We want the density of CoNi2RuSi8 (P2/m) to equal 5.41 g/cm³, within 0.01 g/cm³. The setting we vary is the biaxial strain in the (001) plane. Each run is an LDA calculation in the unnamed plane-wave code. Only the following settings can be chosen for a run: -3, -2, -1 and 0 %.

The first run is at 0 %. It gives 5.35 g/cm³. The current value is too low. Here the physics helps, since stretching a crystal usually lowers its density. The next setting is therefore -1 %. It gives 5.41 g/cm³. This value lies within the tolerance. The search ends after two runs.